## A screen of crystals of space group Cc for a chosen density

To find a crystal with a density of 3.3 g/cm³ (tolerance 0.1 g/cm³) among 9 crystals of space group Cc, we calculated candidates individually with PET-MAD-S 1.6+D3(BJ) in UPET.

Each candidate's mean atomic mass, known in advance, appears in the table below.

\begin{tabular}{lr}
\hline
candidate & mean atomic mass (u) \\
\hline
YAlGaN3 & 38 \\
TaNbP2 & 84 \\
Ge2SiN4 & 33 \\
Al2GaP3 & 36 \\
YGaInN3 & 53 \\
AlAgSeS & 61 \\
ZnCdSb3I & 112 \\
Al3As2P & 44 \\
HfGeN2O & 59 \\
\hline
\end{tabular}

For crystals of space group Cc, earlier results indicate that the density is mostly higher where the mean atomic mass is higher. This served as a guide in the search.

The first candidate, ZnCdSb3I, gives a density of 6.0 g/cm³. Next, AlAgSeS was chosen for its lower mean atomic mass of 61 u, since the previous value was too high. It yields 4.6 g/cm³. With the value above the target, we turned to Al3As2P, whose mean atomic mass is lower at 44 u, giving 3.3 g/cm³. Since its value matches the target of 3.3 g/cm³ within the tolerance, this crystal is the one that was looked for.